### Finding the biaxial strain in the (10-10) plane that gives SiO2 (P6_222) a chosen mean nearest-neighbour distance

We asked at which biaxial strain in the (10-10) plane the mean nearest-neighbour distance of SiO2 (P6_222) reaches 1.627 Å, to within 0.001 Å, and answered this with PET-OMat-S calculations in UPET. Runs could be performed only at -2.4, -1.2, 0, +1.2 and +2.4 %.

We started at 0 %, which gives 1.623 Å.

Our value is too low. We know that stretching a crystal usually moves its atoms apart, so the next setting to try is +2.4 %, and it yields 1.632 Å.

The linear estimate based on the last two runs is about +1.1 %. At +1.2 %, the nearest setting available, the result is 1.627 Å.

This is within the tolerance, so the search is complete.